In search of the right strain along [0001] under uniaxial stress: the density of SiGe3 (P-6m2)

At which strain along [0001] under uniaxial stress does the density of SiGe3 (P-6m2) reach 4.59 g/cm³, within 0.01 g/cm³? Calculations with Tersoff in LAMMPS 22 Jul 2025 are used to answer this question. Within this study, a crystal can be computed at -2, -1, 0, +1 and +2 % only.

The search begins at 0 %, where the result is 4.65 g/cm³. It is well established that stretching a crystal usually lowers its density. As the current result was too high, the setting +1 % was the sensible next choice, and it returned 4.62 g/cm³. The two latest results, joined by a straight line, suggest about +2.0 %. At +2 %, the closest available value, the calculation gives 4.59 g/cm³. The value is acceptably close to 4.59 g/cm³, and no further runs are required.